Using r2SCAN in VASP, runs on Ti3MoN2 (Imm2) are made at several values of strain along [010] under uniaxial stress until the uniaxial stress comes to -1.976 GPa, within 0.300 GPa. Calculations could be carried out only at the following settings: -1.5, -0.75, +0.75 and +1.5 %.

At +1.5 %, the result was 3.001 GPa.

It is known that more stretching needs more tensile stress. As the present value is too high, the search moved to +0.75 %, which gave 1.757 GPa.

The last two results, joined by a straight line, indicate roughly -1.50 %. At -1.5 %, the closest setting, the result was -3.981 GPa.

A linear estimate from the last two results places the target near -0.71 %. The run at -0.75 %, the closest setting available, gave -1.899 GPa.

The target is thus met within the tolerance, and the search concludes.